## CaF2 (fluorite): the biaxial strain in the (001) plane required for a prescribed static permittivity

For CaF2 (fluorite), we searched for the biaxial strain in the (001) plane yielding a static permittivity of 7.7 within 0.1, with each run calculated at the PBEsol level in Quantum ESPRESSO. Runs can be carried out only at -2.4, -1.2, 0, +1.2 and +2.4 %, with no intermediate settings.

A first calculation at 0 % gives a value of 8.0. With the value above the target and only one point available, we added a run at +2.4 %, which yields 9.0. A straight line through the last two runs reaches the target at about -0.7 %. The nearest available setting is -1.2 %, which gives 7.6. The value is within the tolerance, which ends the search.